## Search over biaxial strain in the (0001) plane for a given density in Si8GeSn (R3m)

Calculations with GFN1-xTB in tblite 0.8.0 serve to determine the biaxial strain in the (0001) plane at which Si8GeSn (R3m) reaches a density of 2.954 g/cm³, within 0.006 g/cm³. Calculations can be carried out only at the following settings: -0.75, 0, +0.75 and +1.5 %.

Starting at −0.75 %, the result is 3.030 g/cm³. Physically, stretching a crystal usually lowers its density. The value so far being too high, the next run uses +0.75 % and produces 2.968 g/cm³. The last step went the right way but not far enough, so the next run is at +1.5 %, further on. It gives 2.936 g/cm³. Results for the neighbouring settings +0.75 % and +1.5 % lie on either side of the target of 2.954 g/cm³, and both miss the tolerance. Closest is +0.75 %, which gives 2.968 g/cm³. A linear estimate between the two puts the target at about +1.08 %.